# NbCr2MoN4 (P3m1): biaxial strain in the (0001) plane needed for a given density

For NbCr2MoN4 (P3m1), the question is which biaxial strain in the (0001) plane gives a density of 7.931 g/cm³ within 0.009 g/cm³. Each run is a PBEsol calculation in VASP. The answer is limited to the computed settings, which are 0, +0.5, +1 and +1.5 %.

At +1.5 %, the starting point, the result is 7.812 g/cm³. The last result is too low. As stretching a crystal usually lowers its density, the next candidate is +1 %, whose run gives 7.871 g/cm³. A straight line through the last two runs reaches the target at about +0.49 %. The nearest available setting, +0.5 %, gives 7.931 g/cm³. With this run the target of 7.931 g/cm³ is reached within the tolerance, after three runs in all.